**On the formation energy of crystals of space group I4/mcm and the search for a target value**

To identify which of 12 crystals of space group I4/mcm has a formation energy of -0.609 eV/atom within 0.100 eV/atom, we compute the formation energy of individual candidates sequentially with PBE in SIESTA. The volume per atom of each candidate, known from earlier calculations, is listed below.

| candidate | volume per atom (Å³) |
|---|---|
| Zn2Ag | 17.19 |
| LaLuO3 | 14.97 |
| Y5Pd2Bi | 26.47 |
| SrZrO3 | 14.24 |
| Ba5Si3 | 37.24 |
| AgAuF4 | 15.52 |
| KAuF4 | 18.00 |
| TlTe | 34.98 |
| LiInTe2 | 29.69 |
| La5Si3 | 28.37 |
| Sr5Si3 | 32.39 |
| RbInTe2 | 38.08 |

Within crystals of space group I4/mcm, a larger volume per atom has mostly been found together with a higher formation energy in previous results, and this observation informs which candidate is examined next.

The search starts with SrZrO3, which gives -3.385 eV/atom. The result being too low, the search proceeds to TlTe, whose volume per atom of 34.98 Å³ is larger. It returns -0.267 eV/atom. From a straight line through the last two results, a volume per atom of about 32.71 Å³ is expected to meet the target. The remaining candidate nearest to this is Sr5Si3, at 32.39 Å³, giving -0.504 eV/atom. Drawing a straight line through the last two points, the target corresponds to a volume per atom near 31.24 Å³. Of those left, LiInTe2 is closest at 29.69 Å³, and its result is -0.512 eV/atom. The calculated value for LiInTe2, -0.512 eV/atom, fulfils the target of -0.609 eV/atom, ending the search after four runs.